For SrNb2O6 (P4/mmm), the biaxial strain in the (001) plane giving a volume per atom of 14.024 Å³ within 0.020 Å³ is sought through PBEsol calculations in SIESTA. The accessible settings are limited to 0, +0.75, +1.5 and +2.25 %.

We start at 0 % and obtain 13.714 Å³.
At this stage the result is too low. It is known that stretching a crystal usually gives it more volume. The search therefore moves to +0.75 %, which yields 13.869 Å³.
Next comes +1.5 %, the setting closest to the linear estimate of about +1.50 %. It gives 14.030 Å³.
Since this matches the target of 14.024 Å³ within the tolerance, no further runs are needed.

The table below collects every run reported here, ordered as carried out.

```
strain (%),volume per atom (Å³)
0,13.714
0.75,13.869
1.5,14.030
```